Using VASP 6.6.1 with rev-vdW-DF2, I determine at which biaxial strain in the (001) plane the mean nearest-neighbour distance of Tl2SnTe3 (C2/m) is 2.9902 Å, to within 0.0006 Å. The set of settings I can compute is fixed to -2.4, -1.2, 0, +1.2 and +2.4 %, and no other setting can be checked.

I begin with a run at 0 % and obtain 2.9964 Å. The last run left the value too high. Given that stretching a crystal usually moves its atoms apart, the next setting should be −1.2 %. With it I get 2.9930 Å. A straight line through the last two runs reaches the target at about −2.2 %. The nearest available setting is −2.4 %, which gives 2.9905 Å. This is within the tolerance, so I stop here.